### Search over strain along the line at right angles to a shortest lattice vector under uniaxial stress for a target ionisation energy of ZrHfO4 (single layer)

At which strain along the line at right angles to a shortest lattice vector under uniaxial stress does the ionisation energy of ZrHfO4 (single layer) reach 8.09 eV, within 0.01 eV? Calculations with PW91 in PySCF are used to find it. The structures used here come from an earlier relaxation with PBEsol. Only the settings -1, 0, +1 and +2 % are available for runs.

The first run, at 0 %, gives 8.19 eV. Since one run cannot show the direction, and the value is above the target, the next run is at -1 %. It yields 8.23 eV.

A linear estimate from the last two runs puts the target near +2.5 %. The next run is at +2 %, the closest setting available, and gives 8.09 eV. That meets the target of 8.09 eV. Search complete.

The runs are summarized below in the order in which they were performed.

| strain (%) | ionisation energy (eV) |
|---|---|
| 0 | 8.19 |
| -1 | 8.23 |
| 2 | 8.09 |